Finding the pressure that gives BeS (wurtzite) a chosen maximum zone-centre phonon frequency without LO shift

At which pressure does the maximum zone-centre phonon frequency without LO shift of BeS (wurtzite) come to 719.3 cm⁻¹, within 6.0 cm⁻¹? This is answered with calculations using PBE in VASP 6.6.1. At settings other than 0, 5, 10 and 20 GPa, no runs could be done.

The first run, at 0 GPa, gives 595.1 cm⁻¹. With the first run at the limit of the range and its value too low, only the settings on the far side were left to try. 10 GPa came next and gave 661.6 cm⁻¹.

A straight line through the last two runs reaches the target at about 18.7 GPa. The nearest available setting is 20 GPa, which gives 717.8 cm⁻¹. This is within the tolerance, so the search ended after three runs.